### Which of the crystals of space group Pn-3m reaches a target volume per atom

We search 10 crystals of space group Pn-3m for one with a volume per atom of 18.29 Å³ within 0.60 Å³, calculating the volume per atom with PBEsol in VASP for one candidate at a time. We list the known mean atomic mass of all candidates below.

| candidate | mean atomic mass (u) |
|---|---|
| Zn2O | 48.92 |
| Li2O | 9.96 |
| Ti2H | 32.25 |
| Pb2Se | 164.46 |
| Ag2O | 77.25 |
| C2O | 13.34 |
| Sn2O | 84.47 |
| Pb2O | 143.47 |
| Cu2O | 47.70 |
| Zr2O | 66.15 |

Among crystals of space group Pn-3m, a higher mean atomic mass mostly goes with a larger volume per atom in earlier results. We use this trend to choose the next candidate.

The first candidate, Pb2Se, gives 43.82 Å³. To bring the value down, we select Ti2H, whose mean atomic mass of 32.25 u is lower, and obtain 12.20 Å³. The last two results place the target at a mean atomic mass of about 57.71 u on a straight line. Nearest among the remaining crystals is Zr2O (66.15 u), which gave 18.44 Å³. This crystal is the one sought, and the search ends.